**Searching crystals that contain nitrogen for a target maximum atomic spin moment**

Below, 9 crystals that contain nitrogen are examined one at a time until one has a maximum atomic spin moment within 0.07 μB of 1.63 μB. Each maximum atomic spin moment is calculated with PBEsol in the unnamed code. For each candidate, the density of states near the Fermi level from earlier calculations is as follows.

```
candidate  structure  DOS within 0.2 eV of the Fermi level (states/eV per atom)
Cr4C3N         Pm-3m                                                      0.907
Zr4CrN5         Immm                                                      0.332
Ti3CrCN3          Cm                                                      0.272
Nb4VN5        I4/mmm                                                      0.554
HfTi3CrN5       I4mm                                                      0.363
Ti3CrN4         C2/m                                                      0.356
ZrTiMo2N4       P3m1                                                      0.472
VFe2N3          P3m1                                                      0.726
HfVN2F2           Pm                                                      0.425
```

We rely on a trend seen in earlier results for crystals that contain nitrogen. Those with a higher density of states near the Fermi level mostly have a smaller maximum atomic spin moment.

For the first candidate, HfVN2F2, the maximum atomic spin moment comes out as 0.76 μB.

Since the value falls short of the target, Zr4CrN5 was taken next because of its lower density of states near the Fermi level of 0.332 states/eV per atom. The result is 2.21 μB.

The last two results, joined by a straight line, suggest a density of states near the Fermi level of about 0.369 states/eV per atom. Among those left, HfTi3CrN5 (0.363 states/eV per atom) is closest. The result is 1.97 μB.

The search ends here without a match. Judging by the results so far and the rule that guided the search, the crystal we are looking for should have a density of states near the Fermi level between 0.363 states/eV per atom and 0.425 states/eV per atom, but none of the candidates not yet computed falls in that range. The closest result came from HfTi3CrN5, at 1.97 μB.